The question is which of 14 point defects in crystals that contain phosphorus has a substitution energy of 2.06 eV, within 0.10 eV. It is answered by calculating the substitution energy of the candidates one by one, with PBEsol in GPAW. For each candidate, the change in volume per atom has been calculated before. The values are as follows.

```
candidate  crystal structure                                                                defect  change in volume (%)
CaLiP                  P-62m                                            In-doped, cell of 27 atoms                   2.6
AlInAsP                   Pm                                            Pb-doped, cell of 24 atoms                   1.6
InP              zinc blende                                            Lu-doped, cell of 32 atoms                   0.8
Al2AsP                   R3m  Zn-doped, +4.5% biaxial strain in the (0001) plane, cell of 28 atoms                  -0.7
NbP                   I4_1md                                            Se-doped, cell of 36 atoms                   0.6
Nb6As5P                   C2                                             S-doped, cell of 36 atoms                  -0.6
ZnSiAsP                   Cc                                            Ge-doped, cell of 32 atoms                   0.6
Au2PbP2                 Cmcm                                            Bi-doped, cell of 30 atoms                   0.1
Al2InP3                 P3m1                                            Sn-doped, cell of 24 atoms                   1.8
B6AsP5                    Cm                                            Se-doped, cell of 24 atoms                   1.4
Al4As3P                 Pmm2                                            Cd-doped, cell of 32 atoms                   1.0
CdGeAsP                  R3m                                            Se-doped, cell of 28 atoms                   0.5
Nb2PC               P6_3/mmc                                            Br-doped, cell of 32 atoms                   1.4
Al3As2P                I-4m2                                            Zn-doped, cell of 30 atoms                  -0.3
```

In earlier results for point defects in crystals that contain phosphorus, crystals with a larger change in volume per atom mostly showed a higher substitution energy. Candidates are therefore picked with this trend in mind.

To begin with, the substitution energy of S-doped Nb6As5P is calculated. It is -0.87 eV.

The value is too low. The next candidate is therefore Sn-doped Al2InP3, whose change in volume per atom of 1.8 % is larger, and 1.73 eV is found for it.

The result lies below the target. For this reason In-doped CaLiP is taken next, as its change in volume per atom is larger (2.6 %). A value of 2.13 eV is obtained.

In-doped CaLiP meets the target with 2.13 eV, after three runs.